We ask at which biaxial strain in the (110) plane the in-plane stress of SrSi2 (I4_1/amd) reaches 1.92 GPa, within 0.40 GPa, and answer with PBE calculations in VASP 6.6.1. Runs are available at -3, -1.5, +1.5 and +3 % and at no other setting.

The first run, at -1.5 %, gives -2.20 GPa.

The value so far is too low. Since more stretching needs more tensile stress, the search moves to +3 %, which gives 3.55 GPa.

The linear estimate from the last two runs points to about +1.7 %, so we run at +1.5 %, the closest available setting. It yields 1.91 GPa.

That meets the target of 1.92 GPa within the tolerance, and the search stops after three runs.